Which biaxial strain in the (001) plane gives K4Na4SiGe3As8 (C2) a density of 3.25 g/cm³, within 0.01 g/cm³? Runs with PBE in VASP settle it. Runs are possible only at the following settings: -3.6, -2.4, -1.2 and 0 %.

At 0 % the result is 3.14 g/cm³.

The value so far is too low. Since stretching a crystal usually lowers its density, the next setting is −2.4 %. It gives 3.21 g/cm³.

The last two results, joined by a straight line, hit the target at about −3.8 %. A run at −3.6 %, the nearest setting, gives 3.25 g/cm³.

At −3.6 % the result is 3.25 g/cm³, which meets the target of 3.25 g/cm³ after three runs.